The task is to find, among 13 crystals of the Cu3Au type, one with a density within 0.600 g/cm³ of 3.680 g/cm³. Each candidate requires a separate r2SCAN calculation in VASP. For every candidate the mean atomic mass is available in advance:

```json
[
  {"candidate": "AgAu3", "mean atomic mass (u)": 174.7},
  {"candidate": "Zn3Al", "mean atomic mass (u)": 55.8},
  {"candidate": "Ti3Hg", "mean atomic mass (u)": 86.0},
  {"candidate": "GaPt3", "mean atomic mass (u)": 163.7},
  {"candidate": "Ti3Al", "mean atomic mass (u)": 42.6},
  {"candidate": "Cu3Au", "mean atomic mass (u)": 96.9},
  {"candidate": "TaCd3", "mean atomic mass (u)": 129.5},
  {"candidate": "NbRh3", "mean atomic mass (u)": 100.4},
  {"candidate": "ZrHg3", "mean atomic mass (u)": 173.2},
  {"candidate": "TiIr3", "mean atomic mass (u)": 156.1},
  {"candidate": "Ta3Ge", "mean atomic mass (u)": 153.9},
  {"candidate": "SrCa3", "mean atomic mass (u)": 52.0},
  {"candidate": "CrAl3", "mean atomic mass (u)": 33.2}
]
```

The choice is guided by earlier results for crystals of the Cu3Au type, in which a higher mean atomic mass was mostly accompanied by a higher density.

Calculation begins with Ti3Hg, which gives 8.152 g/cm³.

Since the value lies above the target, Ti3Al is chosen for its lower mean atomic mass of 42.6 u. It yields 4.290 g/cm³.

From a straight line through the two latest results, the mean atomic mass sought is about 35.7 u, so CrAl3, whose mean atomic mass of 33.2 u is nearest among those remaining, is calculated next. It gives 3.742 g/cm³.

With this result the crystal matches the target of 3.680 g/cm³ within the tolerance, and the search stops.